## Finding the strain along [0001] under uniaxial stress at which YScO3 (R3c) has the wanted band gap

We want to find the strain along [0001] under uniaxial stress at which the band gap of YScO3 (R3c) comes to 4.395 eV, to within 0.020 eV, using PBEsol calculations in Quantum ESPRESSO 7.5. The calculations can be done at -2.25, -1.5, -0.75 and 0 % and at no other settings.

A first run at 0 % yields 4.578 eV. The first run already used the setting at the end of the range, and its value came out too high. Only settings on one side remain, so the next run used -1.5 %, which gave 4.424 eV.

The last step went the right way but not far enough, so the next run is at -2.25 %, further on. It gives 4.344 eV. No available setting meets the tolerance. The neighbours -2.25 % and -1.5 % bracket the target of 4.395 eV, yet both miss it. Of the two, -1.5 % comes closest with 4.424 eV, and interpolating linearly between them puts the target near -1.77 %.